I have 10 crystals that contain titanium to choose from and want one with a density of 7.036 g/cm³, within 0.100 g/cm³. The density is calculated with PBE+D3(BJ) in VASP 6.6.1, candidate by candidate.

The following list shows the mean atomic mass of all candidates, which is available before the search begins.

| candidate | mean atomic mass (u) |
|---|---|
| Zr2TiSnS8 (P2/m) | 50.46 |
| TiTaSe2S2 (P-6m2) | 75.15 |
| TiSn2Se3S3 (R3) | 68.71 |
| Hf4TiSe10 (C2/m) | 103.44 |
| TiPdMoSe6 (Cm) | 80.45 |
| Ti4TeSe6S (P3m1) | 68.75 |
| Ti3TaTe8 (P-3m1) | 112.11 |
| TiMoTe3S (P3m1) | 93.11 |
| Ti2Sn2Te3S5 (Pm) | 73.02 |
| TiNbSnS6 (Cm) | 50.20 |

Earlier results on crystals that contain titanium link a higher mean atomic mass to a higher density in most cases, and I rely on that when picking candidates. First I calculate TiNbSnS6, which gives 4.205 g/cm³. Since the value is too low, I choose a crystal with a higher mean atomic mass, namely TiMoTe3S at 93.11 u. Its result is 6.690 g/cm³. A linear estimate based on the last two results points to a mean atomic mass of about 99.08 u. With 103.44 u, Hf4TiSe10 is the closest candidate left. It gives 7.303 g/cm³. Here the search comes to an end with no crystal found. Everything I have computed, read together with the rule I followed, points to a mean atomic mass between 93.11 u and 103.44 u. None of the candidates I have left untried lies there. The closest value came from Hf4TiSe10, with 7.303 g/cm³.